Search over strain along [0001] under uniaxial stress for Ga3InN4 (P3m1): the mean nearest-neighbour distance should come to 1.9691 Å within 0.0009 Å. Calculations: MACE-MPA-0, MACE 0.3.16. Only the settings -2.4, -1.6, -0.8 and 0 % are open for runs.

Run 1 at 0 % yields 1.9809 Å. Current value: too high. It is known that stretching a crystal usually moves its atoms apart. This points to −0.8 % as the next setting, and it gives 1.9748 Å. The last two points put the target near −1.55 % on a straight line. Run at −1.6 %, the nearest available, gives 1.9690 Å. That lies close enough to the target of 1.9691 Å, and the search stops here after three runs.